Which of the 11 crystals that contain antimony reaches a bulk modulus of 54.8 GPa, within 0.7 GPa? We answer this by calculating candidates one at a time with PBE in the unnamed plane-wave code. For each candidate, the formation energy is known from previous calculations, as listed below.

| candidate | structure | formation energy (eV/atom) |
|---|---|---|
| InBSb2 | P-4m2 | 0.39 |
| Al2SbAs | P-4m2 | -0.30 |
| Al4SbAs2P | Pmm2 | -0.42 |
| KSbO3 | R-3 | -1.58 |
| Ga6SbAs2P3 | C2 | -0.32 |
| In6SbAs5 | Pm | -0.21 |
| Ga2SbAs | R3m | -0.22 |
| AlGa2InSb2As2 | Cm | -0.22 |
| In2SbAs | R3m | -0.16 |
| In6Sb2AsP3 | P31m | -0.15 |
| Ga3SbAs2 | Pm | -0.26 |

For crystals that contain antimony, previous results suggest that the formation energy and the bulk modulus tend to move in opposite directions: a higher formation energy mostly means a lower bulk modulus. The search makes use of this.

The first candidate is Al4SbAs2P, and its bulk modulus comes out as 64.9 GPa.

The target lies lower, so we went to a crystal with a higher formation energy: InBSb2, at 0.39 eV/atom, which gives 55.1 GPa.

With this value inside the tolerance, the search is complete and this crystal is the answer.